We looked for the biaxial strain in the (0001) plane at which the density of ZnO (wurtzite) comes to 5.64 g/cm³, give or take 0.01 g/cm³. All runs were done with PET-MAD-S 1.6 in UPET. We only have calculations at -0.8, 0, +0.8 and +1.6 %, so those are the settings to choose from.

The first run, at -0.8 %, gives 5.77 g/cm³. So far the result is too high. We know that stretching a crystal usually lowers its density, so the search moves to +0.8 %. That run gives 5.68 g/cm³.

From the last two runs, a linear estimate gives roughly +1.51 %. The next run is at +1.6 %, the nearest available, and gives 5.64 g/cm³. It is within the tolerance, so the search is done after three runs.